Dependence of the volume per atom of CsAgO (I4/mmm) on biaxial strain in the (001) plane

This section determines, by PBE calculations in CP2K, the biaxial strain in the (001) plane that brings the volume per atom of CsAgO (I4/mmm) to 29.359 Å³ within 0.080 Å³. Calculations are available only at the following settings: -2, -1, 0, +1 and +2 %.

The search begins at 0 %, where the value obtained is 28.974 Å³. The current result is too low, and stretching a crystal usually gives it more volume. The search therefore moves to +1 %. Result: 29.356 Å³. The result lies within the tolerance, so the search ends here.